We search 10 crystals that contain lithium for a maximum zone-centre phonon frequency without LO shift of 443.88 cm⁻¹, within 7.00 cm⁻¹. Candidates are calculated one by one with PET-OMAD-S in UPET 0.3.1. We already know the mean nearest-neighbour distances from earlier calculations. They are:

\begin{tabular}{lrr}
\hline
candidate & structure & mean nearest-neighbour distance (Å) \\
\hline
LiW6Se8 & R-3 & 2.533 \\
Li2InPb & P4/mmm & 2.972 \\
Li2AlPd & F-43m & 2.613 \\
NaLiPdH4 & I-4m2 & 1.847 \\
LiNbS3 & Amm2 & 2.292 \\
LiGa2As2 & Cmmm & 2.630 \\
Li4Al2CdPd & R3m & 2.609 \\
LiHgP & half-Heusler & 2.623 \\
LiPd3 & Cu3Au type & 2.697 \\
Ca4Li2PbBi & R-3m & 3.260 \\
\hline
\end{tabular}

In crystals that contain lithium, a larger mean nearest-neighbour distance tends to come with a lower maximum zone-centre phonon frequency without LO shift. Earlier results show this, and it steers the next pick.

Starting with LiPd3, we obtain 365.82 cm⁻¹.

The value is too low. Next comes LiGa2As2, whose mean nearest-neighbour distance is smaller, at 2.630 Å. It gives 382.47 cm⁻¹.

Since the value is too low, the next candidate has a smaller mean nearest-neighbour distance. That is Li4Al2CdPd, with 2.609 Å. Its result is 409.07 cm⁻¹.

That is too low. So we take a crystal with a smaller mean nearest-neighbour distance: LiW6Se8, at 2.533 Å. It gives 394.17 cm⁻¹.

LiW6Se8 breaks the rule, since its result moved away from the target. The mean nearest-neighbour distance alone does not decide. We continue. Since the value is too low, the next candidate has a smaller mean nearest-neighbour distance. That is LiNbS3, with 2.292 Å. Its result is 445.28 cm⁻¹.

The target was 443.88 cm⁻¹, and this crystal meets it. We stop after five runs.